The volume per atom of Nb (bcc) was calculated with UPET at the PET-MAD-S 1.6 level for several values of the pressure, until a value of 17.002 Å³ was reached within 0.100 Å³. The available settings are restricted to 0, 4, 8 and 16 GPa.

A value of 18.224 Å³ resulted from the initial run at 0 GPa. The value obtained so far was too high. Since pressure lowers the volume per atom, the search moved to 8 GPa, which gave 17.026 Å³. This is within the tolerance, and the search was therefore ended.